Which of 12 crystals of space group Cm has a minimum direct gap of 1.20 eV, within 0.10 eV? To answer this, we run HSE06 calculations in VASP 6.6.1, one candidate at a time. The table below lists the formation energy for each candidate, taken from earlier calculations.

```
candidate     formation energy (eV/atom)
Ag2HgSiTe3O                        −0.44
Al4Sb2AsP                          −0.44
LaLu3Y2O9                          −3.65
MgInAgSe3                          −0.83
MgVPO6                             −2.45
Ag2HgSiTe3S                        −0.25
Zn3HgSe4                           −0.71
Na2CdSnSe3S                        −0.84
Li2HgSiTe3S                        −0.65
Ag2HgSiTe3Se                       −0.24
InBiO3                             −1.36
Au2HgSiTe3S                        −0.16
```

Earlier results show a trend for crystals of space group Cm. When their formation energy is higher, their minimum direct gap is mostly smaller, so I let this guide the choice. For the first candidate, LaLu3Y2O9, we obtain 5.55 eV. To bring the result down, we look for a crystal with a higher formation energy. MgInAgSe3, at −0.83 eV/atom, gives 1.25 eV. That is close enough to 1.20 eV, and the search ends with this crystal.